The goal is the biaxial strain in the (001) plane that brings the volume per atom of Li2AlNiO4 (C2/m) to 8.513 Å³, with a tolerance of 0.030 Å³. The runs use PBEsol in VASP. The search is limited to the settings -3, -1.5, 0, +1.5 and +3 %.

The first run, at 0 %, gives 8.146 Å³. Because stretching a crystal usually gives it more volume, a result that is too low points to +3 % as the next setting. That run gives 8.500 Å³. This value falls within the tolerance, and the search concludes.